Searching among crystals of space group C222 for a wanted formation energy

We want to find, among 11 crystals of space group C222, a crystal with a formation energy of -2.5855 eV/atom, allowing 0.1000 eV/atom either way. The formation energy is calculated for one candidate after another with PBE in VASP.

The table below lists the volume per atom of each candidate, taken from earlier calculations.

```
candidate    volume per atom (Å³)
Zr2NbGe6                     17.7
Ga2In4As4PN                  24.5
ZrTi2TaSi8                   14.9
AuPdSn8                      25.6
Hf2CoNi3Si4                  13.6
Zr2HfTiO8                    13.7
ZrSi3O8                      10.2
Al8CuAg3                     17.2
AuSn8Sb                      28.3
Al6Sb4AsP                    27.3
ZrHfMo2O8                    13.7
```

For crystals of space group C222, earlier results suggest that a larger volume per atom usually goes with a higher formation energy. This helps us decide which candidate to try.

First up is ZrTi2TaSi8, for which we obtain -0.5183 eV/atom. To bring the value down toward the target, we try ZrSi3O8, with a smaller volume per atom of 10.2 Å³. The result is -2.6371 eV/atom. This crystal matches the target closely enough, and the search is complete.